Biaxial strain in the (110) plane required for a target minimum direct gap in BaS (rock salt)

The aim was a minimum direct gap of 2.11 eV for BaS (rock salt), with a tolerance of 0.01 eV, reached by varying the biaxial strain in the (110) plane. All runs were done in FLEUR MaX-R8.1 at the WC level. The crystal structures had been relaxed with PBEsol before these calculations. Runs were available for -2.4, -1.6, -0.8 and 0 %, and only for these.

The run at −1.6 % came first and yielded 2.05 eV. Since the result was too low and a single run gave no direction, a second run followed at −0.8 %. The result was 2.09 eV. The step had been in the right direction but too short. The next run, at 0 %, went further and gave 2.14 eV. For the target of 2.11 eV, the search stopped at the neighbouring settings −0.8 % and 0 %, whose results lay on opposite sides of it and outside the tolerance. Of these, −0.8 % came closer, with 2.09 eV. A straight-line estimate between the two gave about −0.48 %.